**NbRuO4 (Cmmm): maximum atomic spin moment as a function of biaxial strain in the (010) plane**

A search was made for the biaxial strain in the (010) plane that brought the maximum atomic spin moment of NbRuO4 (Cmmm) to 0.102 μB, within 0.009 μB, using calculations with PBEsol in Quantum ESPRESSO 7.5. The calculations were restricted to -3, -1.5, 0, +1.5 and +3 %, and no other settings were available.

The initial setting was +1.5 %, for which 0.131 μB was obtained. Being too high, the result called for a second run, since one run alone did not indicate the direction. At 0 %, the value was 0.122 μB. A linear estimate put the target at approximately -3.3 %. The closest setting that could be used was -3 %, where the result was 0.012 μB. Since the target fell between the values at -3 % and 0 %, an intermediate setting, -1.5 %, was chosen next. The result was 0.075 μB. No available setting met the tolerance. The target, 0.102 μB, fell between the results at -1.5 % and 0 %, and of these 0 % came nearest, giving 0.122 μB. Linear interpolation between them suggested a setting of about -0.6 %.